Calculations in VASP with LAK are used here. They should find the pressure at which HfGeO4 (I4_1/a) reaches a mean nearest-neighbour distance of 1.8217 Å, within 0.0010 Å. For this search, the available settings are 0, 5, 10 and 20 GPa. Values in between cannot be calculated.

Run one is at 0 GPa. It yields 1.8512 Å. We know that pressure usually brings the atoms closer together. The current value is too high. This points to 5 GPa as the next setting. The result is 1.8432 Å. By a straight line through the last two points, the target lies at about 18.4 GPa. The run at 20 GPa, the nearest setting, gives 1.8219 Å. The result matches 1.8217 Å within the tolerance. We stop here.